Finding the biaxial strain in the (001) plane that gives Ir2SiGe (P2_1) a chosen strain normal to the plane

At what biaxial strain in the (001) plane does the strain normal to the plane of Ir2SiGe (P2_1) reach 1.860 %, to within 0.200 %? We answer this with calculations using PBE in VASP 6.6.1. Calculations can only be run at the following settings: -1.5, -0.75, +0.75 and +1.5 %.

At +0.75 %, the first calculation gives -0.860 %. Our value is too low. It is known that a crystal that is stretched in a plane usually gets thinner across it, so the search continues with -0.75 %. This gives 0.909 %. A linear estimate from the last two runs puts the target at about -1.56 %. The nearest setting we can use is -1.5 %, giving 1.913 %. This is within the tolerance, so the search stops here.